Calculations with HSE06 in VASP 6.6.1 are used to find a biaxial strain in the (0001) plane for YGaN2 (P3m1). At that setting, the band gap should equal 2.19 eV within 0.02 eV. A prior relaxation with PBEsol provided the crystal structures. Runs are possible at -2.4, -1.2, 0, +1.2 and +2.4 %, and at no other setting.

The first setting is 0 %. It gives 2.09 eV. The result lies too low. A single run cannot tell us the direction. A second run at +1.2 % gives 1.88 eV. The direction was wrong. We reverse and try -2.4 %, which yields 2.23 eV. Between -2.4 % and 0 % the value must pass the target. The setting -1.2 % lies in that interval. It gives 2.18 eV. The result is close enough to 2.19 eV. The search is complete after four runs. If we interpolate between the runs, exactly 2.19 eV corresponds to about -1.44 %.